## The electron affinity of films that contain aluminium: a screening

Calculations with PBEsol in GPAW 26.7.0, one candidate at a time, should find which of 11 films that contain aluminium has an electron affinity of 3.97 eV within 0.04 eV. The following table collects the band gap of the candidates, as earlier calculations give it.

```
candidate	crystal structure	film	band gap (eV)
YScAlN3(11-20)	P3m1	9.5 Å	0.9
Al5InN6(010)	C2/m	13.3 Å	0.4
AlInSbAs(11-20)	R3m	8.6 Å	0.9
AlIn2SbAs2(11-20)	P3m1	8.6 Å	0.9
GaAlSb2(11-20)	R3m	13.0 Å	0.5
AlAgTe2(11-20)	P3m1	8.8 Å	1.2
AlGa5P6(010)	Cm	5.8 Å	0.3
ScAlInN3(11-20)	P3m1	6.2 Å	0.3
Al3Sb2P(110)	–	13 Å, P at the surface	0.5
AlGa2As2P(100)	I-4m2	4.0 Å	1.7
AlGeP(11-20)	P3m1	7.8 Å	0.5
```

The choice follows a trend from earlier results for films that contain aluminium: those with a larger band gap mostly have a smaller electron affinity.

The search starts with AlGa5P6(010), whose electron affinity comes out as 5.16 eV. Too high, so we pick a crystal with a larger band gap, namely AlAgTe2(11-20) at 1.2 eV. It yields 4.11 eV. A larger band gap should bring the value down, so we try AlGa2As2P(100) (1.7 eV) and find 3.64 eV. The results collected so far and the rule behind the search point to a band gap between 1.2 eV and 1.7 eV. The untried candidates do not reach into this window, so the search closes without a find. Of the crystals computed, AlAgTe2(11-20) comes closest, with 4.11 eV.